We want the density of ZrHfPb2O6 (I4mm) to equal 9.24 g/cm³, within 0.02 g/cm³. The setting we vary is the biaxial strain in the (110) plane. Each run is an r2SCAN calculation in VASP. Only the following settings can be chosen for a run: -2, -1, 0, +1 and +2 %.

Our starting point is 0 %. There the calculation gives 9.01 g/cm³.
The current value is too low. Here the physics helps, since stretching a crystal usually lowers its density. The next setting is therefore −1 %. It gives 9.13 g/cm³.
A linear estimate from the last two runs points to about −1.9 %. We cannot use that exact value. The closest setting is −2 %, and it gives 9.25 g/cm³.
This result is within the tolerance. No more runs are needed.

Here are all the runs from this text, one per row, in the order they were made.

| strain (%) | density (g/cm³) |
|---|---|
| 0 | 9.01 |
| −1 | 9.13 |
| −2 | 9.25 |